**Step by step: setting the band gap of HfO2 (Pnma) with the biaxial strain in the (010) plane**

We look for the biaxial strain in the (010) plane at which HfO2 (Pnma) has a band gap of 5.53 eV. A result within 0.04 eV of this counts as a match. All runs use HSE06@PBE in GPAW 26.7.0. The atomic positions and cell shapes come from an earlier relaxation with PBE. We cannot choose any setting we like here. The only ones we can run are -2, -1, 0, +1 and +2 %.

The search starts at 0 %, where the result is 5.16 eV.
So far the value is too low. To learn which way to move, we need a second point, and we take it at +2 %. The result is 4.84 eV.
A linear estimate from the last two runs puts the target at about -2.3 %. The nearest setting we can use is -2 %, which gives 5.54 eV.
That result lies within the tolerance, and we can stop here. The search took three runs.

Here is a summary of each run in this example, in the same order as they were carried out.

```
strain (%)	band gap (eV)
0	5.16
2	4.84
-2	5.54
```